Goal: among 13 crystals that contain aluminium, one with a minimum direct gap of 1.40 eV, within 0.09 eV. The minimum direct gap is calculated per candidate with LAK in VASP. The following table gives the mean nearest-neighbour distance of the candidates, taken from earlier calculations.

| candidate | structure | mean nearest-neighbour distance (Å) |
|---|---|---|
| ScAl2Ga3N6 | P31m | 1.94 |
| AlIn3P4 | Pm | 2.48 |
| Al2GaInN4 | Cm | 1.94 |
| AlIn2As3 | I-4m2 | 2.59 |
| AlGa2BN4 | Pm | 1.76 |
| Al2In3P5 | I-4m2 | 2.49 |
| Y3Al2BN6 | P3m1 | 1.93 |
| AlAs | zinc blende | 2.48 |
| Al4SbP3 | Cm | 2.41 |
| AlInCdO4 | R3m | 2.01 |
| Al5As4P | I-4m2 | 2.46 |
| AlInP2 | Pmn2_1 | 2.42 |
| Al2InAs3 | I-4m2 | 2.52 |

Earlier results for crystals that contain aluminium suggest a rule. Those with a larger mean nearest-neighbour distance mostly show a smaller minimum direct gap, and this steers the choice.

The first candidate is AlInCdO4. Its minimum direct gap comes out as 1.74 eV.

This is too high, so the next candidate has a larger mean nearest-neighbour distance: Al4SbP3, with 2.41 Å. It gives 1.35 eV.

The search ends with this crystal, which meets the target after two runs.